This example asks at which biaxial strain in the (010) plane the density of Mg2InAu (Pmm2) equals 7.07 g/cm³, to within 0.02 g/cm³. We answer it by calculations in UPET with PET-OMat-S. Calculations are available only at the following settings: -2, -1, 0, +1 and +2 %.

The search begins at 0 %, where the result is 7.13 g/cm³. The value so far is too high. Since stretching a crystal usually lowers its density, the next setting should lie on the side this indicates, so we try +2 %. It gives 6.94 g/cm³. Taking the last two runs and joining them with a straight line, we expect the target at roughly +0.6 %. The closest available setting, +1 %, gives 7.03 g/cm³. The results for 0 % and +1 % enclose the target of 7.07 g/cm³. These two settings are neighbours, so there is nothing in between to try, and neither result lies within the tolerance. The closest result is the one for +1 %, namely 7.03 g/cm³. On a straight line between the two, the target corresponds to roughly +0.6 %.